To identify a crystal with a minimum direct gap of 1.592 eV (tolerance 0.200 eV) among 12 crystals that contain germanium, PBEsol calculations were run in GPAW 26.7.0 for one candidate at a time. The geometries used here were taken from earlier relaxations with PBE. For all candidates, the mean atomic mass had been determined previously. The values are listed below.

```
candidate	mean atomic mass (u)
Ge2TeSe (R-3m)	87.96
GeSn2Te2Se (P3m1)	107.37
Hf2SiGeO8 (I-4)	48.81
ScNbGe2O6 (Amm2)	37.91
SiGeN2O (Cm)	28.95
Cs2CdFeGe6N6 (Fm-3m)	59.62
Ge2CSO (Cc)	41.07
ZrSiGeO6 (P2)	31.99
Mg2GeO4 (P-3m1)	26.46
ZrGeO4 (I-4m2)	37.98
HfSi2GeO8 (I-4m2)	36.27
ZrHfSiGeO8 (I-4)	41.54
```

Earlier results for crystals that contain germanium showed that those with a higher mean atomic mass mostly had a smaller minimum direct gap. This guided the choice of candidates.

The initial candidate, Ge2TeSe, gave a minimum direct gap of 0.238 eV. The result was too low, so a crystal with a lower mean atomic mass was chosen next: Cs2CdFeGe6N6, with a mean atomic mass of 59.62 u. It gave 1.609 eV. This matched the target of 1.592 eV within the tolerance, so this crystal was the one being looked for.